The aim was a transverse strain of -0.541 % for SiC (zinc blende), within 0.050 %, by adjusting the strain along [110] under uniaxial stress. All runs were EDIP calculations in LAMMPS. The calculations can only be run at -2.4, -1.2, +1.2 and +2.4 %.

Starting at -1.2 %, I obtained 0.260 %.

Because a crystal that is stretched in one direction usually shrinks across it, a value that is too high tells you which side of the range to search. I therefore went to +2.4 % and got -0.539 %.

That falls within the tolerance, so no further runs were needed.